## Finding the share of Ge replaced by Si that gives Ge2CSO (Cc) a target density

We look for the share of Ge replaced by Si that brings the density of Ge2CSO (Cc) to 3.43 g/cm³, with a tolerance of 0.07 g/cm³. Each run uses PBE in VASP 6.6.1. For this task, you pick your runs from 0, 25, 50, 75 and 100 % and from nothing else.

Run one uses 50 % and returns 3.09 g/cm³.

The value is below the target. A single run gives no direction, so you try 100 % next and get 2.40 g/cm³.

From a linear estimate, the target lies at about 25 %. You run the nearest setting, 25 %, which gives 3.46 g/cm³.

This lies within the tolerance, so the search stops.

The following table gathers the runs described above, in the order in which they ran.

<table>
<tr><th>share replaced (%)</th><th>density (g/cm³)</th></tr>
<tr><td>50</td><td>3.09</td></tr>
<tr><td>100</td><td>2.40</td></tr>
<tr><td>25</td><td>3.46</td></tr>
</table>